### Adjusting the strain along [0001] under uniaxial stress to set the uniaxial stress of Mo2TeSeS2 (P3m1)

Let us ask at what strain along [0001] under uniaxial stress the uniaxial stress of Mo2TeSeS2 (P3m1) equals −1.4 GPa, allowing a tolerance of 0.1 GPa. The answer comes from calculations with PBE+D2, made in ABINIT 10.8.3. For this question the available settings are -2, -1, +1 and +2 %, and the answer must be drawn from among them.

The search starts at +1 %, where the calculation gives 0.6 GPa.

It helps here to recall that more stretching needs more tensile stress. The value obtained so far is too high, so the next run uses −1 %, on the side this indicates, and yields −0.6 GPa.

Drawing a straight line through the last two results, we expect the target at about −2.3 %. The closest setting we can use is −2 %. It gives −1.4 GPa.

With this result inside the tolerance, the search is complete. It took three runs.